# What pressure gives SiO2 (P6_3/mmc) the volume per atom we are after

You wanted to know what pressure brings the volume per atom of SiO2 (P6_3/mmc) to 17.248 Å³, give or take 0.040 Å³. I ran PBE calculations in SIESTA 5.4.2 to find out. We can run at 0, 2, 4 and 6 GPa, but not at anything in between or beyond those.

I started at 0 GPa, which gave 17.724 Å³. So far the value had come out too high. As pressure lowers the volume per atom, the sensible next step was 4 GPa, and that run gave 17.224 Å³. That falls within the tolerance, so no further runs were needed. Interpolating between the runs, exactly 17.248 Å³ would be reached at about 3.81 GPa.